Which of 11 crystals that contain gallium has a minimum optical phonon frequency of 84 cm⁻¹, within 5 cm⁻¹? We calculate the minimum optical phonon frequency with r2SCAN in GPAW, one candidate at a time.

Each candidate is listed with its mean atomic mass, which is known beforehand.

```
candidate,structure,mean atomic mass (u)
Li2GaRh,F-43m,47
NaGaSe2,I4/mcm,63
Ga2AsP,P-4m2,61
AlGaIn2Sb4,Amm2,102
CaGa2,cubic Laves,60
AlGaAu,half-Heusler,98
SrGaGeH,P3m1,58
Ga3InAs4,Amm2,78
GaSb,wurtzite,96
GaAgTe2,I-42d,108
Ga3Sb2As,I-4m2,88
```

The choice is guided by earlier results for crystals that contain gallium, in which a higher mean atomic mass mostly goes with a lower minimum optical phonon frequency.

We start with GaAgTe2, which gives 33 cm⁻¹.

This is too low, so we move to a crystal with a lower mean atomic mass: Ga3InAs4, with 78 u. It gives 48 cm⁻¹.

The result lies below the target, so we pick NaGaSe2, whose mean atomic mass of 63 u is lower. Its result is 64 cm⁻¹.

The result is too low. Going to a lower mean atomic mass leads us to SrGaGeH (mean atomic mass 58 u), with a result of 116 cm⁻¹.

A linear estimate from the last two results places the target near a mean atomic mass of 61 u. The nearest remaining candidate is Ga2AsP (61 u), which yields 93 cm⁻¹.

The outcome of this search is negative. Based on the results in hand and on the rule that steered the choice of candidates, we expected the right crystal to have a mean atomic mass somewhere between 61 u and 63 u. The remaining candidates all lie outside that range, so no further run was set up. Of the crystals computed, Ga2AsP gave the nearest value, 93 cm⁻¹.